At which pressure does the band gap of RbKBrF (Pmmm) come to 4.91 eV, to within 0.02 eV? Calculations with PBE in FLEUR MaX-R8.1 are used to answer this. Relaxation of the crystal structures had been carried out beforehand with PBEsol. Calculations are available only at the following settings: 0, 1, 2 and 3 GPa.

The initial setting is 2 GPa, and the corresponding result is 4.83 eV. The value is too low, and one run alone does not indicate how the setting should change. A second calculation at 1 GPa yields 4.73 eV. Linear estimation from the two latest results suggests a setting of about 2.8 GPa. The nearest one available, 3 GPa, returns 4.91 eV. With this result inside the tolerance, the search is complete after three runs.